The question here is which share of Th replaced by Na brings the density of Th (fcc) to 0.73 g/cm³, within 0.50 g/cm³. We answer it with r2SCAN+SOC calculations in the unnamed code. The possible settings are 0, 25, 50 and 100 %. Runs at other values are not an option.

To begin with, a run at 0 % gives 11.93 g/cm³.

The opening run sat at one end of the range of settings, and its value was too high. With only one direction left to explore, we move to 50 %, which produces 6.31 g/cm³.

A linear estimate from the last two runs points to about 100 %. The nearest setting we can use is 100 %, and it gives 1.01 g/cm³.

With this result inside the tolerance, the search is complete after three runs.